# Selecting among crystals of four elements by effective electron mass

The aim is a crystal among 15 crystals of four elements whose effective electron mass is 0.343 mₑ, within 0.020 mₑ. The effective electron mass is obtained with vdW-DF-cx in SIESTA 5.4.2 for one candidate after another. Geometries were taken from a prior relaxation with PBEsol. The table lists the band gap of each candidate from earlier calculations.

| candidate | band gap (eV) |
|---|---|
| HfSi2SnO8 (Pm) | 2.19 |
| Si2GeSnO8 (Pm) | 2.11 |
| MgZn2CdO4 (Amm2) | 0.79 |
| Zn2GeSnO6 (R3) | 1.42 |
| HfAl2SnO6 (R3) | 2.75 |
| YSc4InN6 (Cm) | 0.47 |
| Cs2MgCdBr6 (P-6m2) | 3.35 |
| Si2SnPbO8 (Pm) | 0.66 |
| SiGeSn2O8 (I-4) | 1.47 |
| Y2SiGeO7 (Cm) | 4.54 |
| Al2GaInSe6 (Cm) | 0.52 |
| AlGa2InO6 (R3) | 2.61 |
| BaSn3Pb2O9 (P4/mmm) | 0.93 |
| LiNbZnO4 (P4_122) | 2.91 |
| Sr2HfPbO6 (P4/mmm) | 0.73 |

Earlier results for crystals of four elements show that those with a larger band gap mostly have a larger effective electron mass. This trend guided the choice of candidates.

First, MgZn2CdO4 is calculated: 0.185 mₑ. The target lies above this value, so SiGeSn2O8, at a larger band gap of 1.47 eV, is calculated next: 0.203 mₑ. With the value too low, the next candidate is HfSi2SnO8, with a larger band gap (2.19 eV). It yields 0.464 mₑ. A linear estimate from the last two results gives a band gap of about 1.86 eV. Of the remaining candidates, Si2GeSnO8 (2.11 eV) is closest. It yields 0.336 mₑ. This crystal satisfies the target, and no further candidates are needed.